### Locating the strain along [001] under uniaxial stress at which IrO2 (rutile) reaches a set density

The aim is to find the strain along [001] under uniaxial stress at which IrO2 (rutile) has a density of 11.36 g/cm³, to within 0.01 g/cm³. Calculations use PBE in VASP. We can run the calculation at -1, 0, +1 and +2 %, but not at any other setting.

We start at 0 % and obtain 11.32 g/cm³. The current result is too low, and stretching a crystal usually lowers its density. The search accordingly continues with -1 % and obtains 11.36 g/cm³. This is within the tolerance, so the search stops here.